The question addressed by these r2SCAN+D3(BJ) calculations in the unnamed plane-wave code is at which pressure the volume per atom of H4CN2O (P2_12_12) equals 7.89 Å³, within a tolerance of 0.06 Å³. Runs can be performed at 0, 0.5, 1 and 2 GPa, and at no settings in between.

The first run, at 2 GPa, gives 7.28 Å³. At this point the result is too low. It is known that pressure lowers the volume per atom. This points the search toward 1 GPa, where the value is 7.58 Å³. From the last two runs, a linear estimate puts the target at about -0.03 GPa. The closest setting available is 0 GPa, and there the result is 8.06 Å³. A linear estimate from the last two results places the target near 0.35 GPa, so the next run is at 0.5 GPa, the closest available setting. It yields 7.77 Å³. Both neighbouring settings, 0 GPa and 0.5 GPa, miss the tolerance, although the target of 7.89 Å³ lies between their results. The search therefore reports 0.5 GPa as the closest, with 7.77 Å³. Interpolating linearly between the two results gives an estimate of about 0.29 GPa.